Reaching a set lattice parameter a in HfN (rock salt) by adjusting the pressure

This section searches for the pressure at which HfN (rock salt) has a lattice parameter a of 4.4791 Å, within 0.0010 Å. The runs use PBEsol in the unnamed plane-wave code. Results are available for 0, 1.5, 3 and 4.5 GPa, and nowhere in between.

A first calculation at 0 GPa yields 4.5015 Å. It is known that pressure usually shortens the lattice parameters. With the current value too high, the next setting is 3 GPa, and it gives 4.4860 Å. Following a straight line through the last two points, the target should be reached near 4.3 GPa. At 4.5 GPa, the closest available setting, the result is 4.4786 Å. This is within the tolerance, so the search ends here.